The question here is which biaxial strain in the (010) plane brings the in-plane stress of MnZnS2 (Cm) to 1.09 GPa, within 0.20 GPa. I ran PBEsol in VASP to find it. The available runs cover -2, -1, +1 and +2 % and nothing in between.

The run at -1 % comes out at -1.11 GPa. At this point the value was too low, and it is known that more stretching needs more tensile stress. Following that, I tried +2 %, which gave 2.29 GPa. A straight line through the last two runs reaches the target at about +0.9 %. The nearest setting available is +1 %, which gives 1.15 GPa. That is close enough, so no further runs were needed.